### The share of Ge replaced by Si required for a given band gap of Ge2N2O (Cmc2_1)

For Ge2N2O (Cmc2_1), the share of Ge replaced by Si is sought at which the band gap equals 4.34 eV, within 0.10 eV. Calculations with WC, carried out in GPAW, provide the answer. Before these calculations, the structures were relaxed with a different method, r2SCAN. It should be understood that results can be obtained solely at 0, 25, 50, 75 and 100 %.

A first calculation at 25 % yields 3.35 eV. The value falls short of the target. One run alone does not indicate the direction of change, so a further run follows at 75 %, giving 4.30 eV. The result is thus close enough to the target, and the search is complete after two runs.